At which pressure does the density of AlCu (C2/m) reach 5.43 g/cm³, within 0.02 g/cm³? Calculations with PBEsol in the unnamed plane-wave code are used to answer this question. Within this study, a crystal can be computed at -2, -1, 0, 0.3, 0.7, 1.5, 3, 5, 7.5 and 10 GPa only.

At 0 GPa, the starting point, the calculation returns 5.52 g/cm³.

It is well established that pressure raises the density. As the current result was too high, the setting -1 GPa was the sensible next choice, and it returned 5.48 g/cm³.

A straight line through the last two runs reaches the target at about -2.25 GPa. The nearest available setting is -2 GPa, which gives 5.43 g/cm³.

That is close enough to the target of 5.43 g/cm³, so the search stops after three runs.

All runs mentioned in the preceding account appear in the table below, listed in the order in which they were performed.

```
pressure (GPa)	density (g/cm³)
0	5.52
-1	5.48
-2	5.43
```